For AlCu (CsCl type), we seek the pressure that yields a volume per atom of 12.977 Å³ to within 0.040 Å³, by means of optB86b-vdW calculations in VASP. The search is restricted to the discrete settings 0, 2, 4, 6 and 8 GPa.

The first calculation, at 0 GPa, gives 13.180 Å³. The result to date is too high. It is established that pressure lowers the volume per atom, so the search continues with 2 GPa, for which a value of 12.970 Å³ is obtained. The target is reproduced within the tolerance, and the search terminates at this point.